Calculations with LDA in the unnamed code are used to find which of 10 crystals that contain gold has a density of 7.8 g/cm³, within 0.2 g/cm³. They are made for one candidate at a time. Before any calculation, we have the mean atomic mass of each candidate, as listed below.

| candidate | structure | mean atomic mass (u) |
|---|---|---|
| MgAu | CsCl type | 110.6 |
| AuPt | R-3m | 196.0 |
| LiAuSb | P-43m | 108.6 |
| AlAu | R-3m | 112.0 |
| In2Cu3Au3 | Amm2 | 126.4 |
| AlAu | CsCl type | 112.0 |
| La2Co3AuSi4 | P-4m2 | 76.4 |
| AuPdSb | P4/nmm | 141.7 |
| Mg2AgAu | Heusler | 88.4 |
| Cd2AgAu | Heusler | 132.4 |

Among crystals that contain gold, a higher mean atomic mass has mostly gone together with a higher density in earlier results, and the search makes use of this. For Cd2AgAu, the first candidate, the calculation gives a density of 12.6 g/cm³. This is too high, so the next candidate should have a lower mean atomic mass: Mg2AgAu, with a mean atomic mass of 88.4 u. It gives 8.8 g/cm³. By a linear estimate the target should lie at a mean atomic mass of about 76.8 u. No remaining candidate is closer than La2Co3AuSi4, at 76.4 u, and its result is 7.9 g/cm³. This crystal is therefore the one we were looking for.